## Matching a target Young's modulus among crystals that contain oxygen

The search looked for a Young's modulus of 245 GPa, within 10 GPa, among 16 crystals that contain oxygen. Each candidate was calculated in turn in MACE at the MACE-MPA-0+D3(BJ) level. Values of volume per atom from earlier calculations were available for all candidates and are given below.

| candidate | volume per atom (Å³) |
|---|---|
| Zn2AlGa2InO8 (C2/m) | 10.95 |
| MgZnSiO4 (I2_12_12_1) | 11.49 |
| ZrHfO4 (I-4m2) | 14.43 |
| Zn2Al3GaO8 (R-3m) | 9.84 |
| Ba3ZrHf2O9 (Cmmm) | 14.81 |
| La2Si2O7 (Fd-3m) | 11.27 |
| LiAuO (I4/mmm) | 13.13 |
| AlInCu2O4 (Pnnm) | 11.98 |
| Y2MgZrO6 (P2_1/c) | 12.33 |
| Cd3Te3O10 (P2_1) | 14.80 |
| MgSn3O4 (Pmm2) | 17.73 |
| ZrAl2PbO6 (P4/mmm) | 10.31 |
| CdSnO3 (R32) | 13.10 |
| CO2 (Fd-3m) | 10.32 |
| Ge2CO6 (C2) | 11.43 |
| P4S3O3 (C2) | 19.02 |

The search was guided by a trend seen earlier for crystals that contain oxygen: where the volume per atom was larger, the Young's modulus was mostly lower. First, MgSn3O4 was taken, giving a Young's modulus of 40 GPa. Since the value fell short of the target, the next candidate was Y2MgZrO6, with a smaller volume per atom of 12.33 Å³. Its result was 218 GPa. A linear estimate from the last two results placed the target near a volume per atom of 11.51 Å³. The closest candidate left was MgZnSiO4, with 11.49 Å³, which gave 102 GPa. Against expectation, MgZnSiO4 moved the result away from the target, showing that the volume per atom did not settle the matter. To raise the value, Zn2Al3GaO8 was calculated next, its volume per atom being 9.84 Å³ and thus smaller. The result was 241 GPa. This was the crystal sought, and the search ended after four runs.